### Searching crystals of four elements for a target minimum direct gap

Search among 15 crystals of four elements for one with a minimum direct gap of 3.31 eV, with a tolerance of 0.10 eV. The minimum direct gap of each candidate is calculated in turn, with PBEsol in ABINIT 10.8.3.

Known formation energies of the candidates, taken from earlier calculations:

```json
[
  {"candidate": "GaIn2AsP2 (I-4m2)", "formation energy (eV/atom)": -0.2329},
  {"candidate": "Al2GaInP4 (Pmm2)", "formation energy (eV/atom)": -0.4327},
  {"candidate": "TiPbTeO2 (P4mm)", "formation energy (eV/atom)": -1.6581},
  {"candidate": "Mg4SiSnO8 (F-43m)", "formation energy (eV/atom)": -2.5320},
  {"candidate": "Sc2GaInO6 (Cm)", "formation energy (eV/atom)": -2.6324},
  {"candidate": "CdPbSeS (R3m)", "formation energy (eV/atom)": -0.5246},
  {"candidate": "ZrHfGe2O8 (I-4)", "formation energy (eV/atom)": -2.6720},
  {"candidate": "K3Mo2IO7 (P6_3/mmc)", "formation energy (eV/atom)": -2.0248},
  {"candidate": "SiGeSn2O8 (Pm)", "formation energy (eV/atom)": -1.8861},
  {"candidate": "HfSnPb2O6 (I4mm)", "formation energy (eV/atom)": -2.0233},
  {"candidate": "HfTiAl4O10 (Amm2)", "formation energy (eV/atom)": -3.1630},
  {"candidate": "Mg3HgTe3Se (R3m)", "formation energy (eV/atom)": -0.7054},
  {"candidate": "Ba2TiSnO6 (P4mm)", "formation energy (eV/atom)": -2.7468},
  {"candidate": "Na2NbBiO6 (R3)", "formation energy (eV/atom)": -1.8201},
  {"candidate": "YScAl2N4 (R3m)", "formation energy (eV/atom)": -1.5220}
]
```

Previous data on crystals of four elements link a higher formation energy to a smaller minimum direct gap in most cases, and that steers which candidate comes next.

1. Starting with Al2GaInP4, the result is 1.52 eV.
2. The result lies below the target, so the search moves to a lower formation energy. Na2NbBiO6, at -1.8201 eV/atom, gives 1.53 eV.
3. With the value too low, HfTiAl4O10 comes next for its lower formation energy of -3.1630 eV/atom, and it gives 3.34 eV.

Found it. This crystal meets the tolerance after three runs.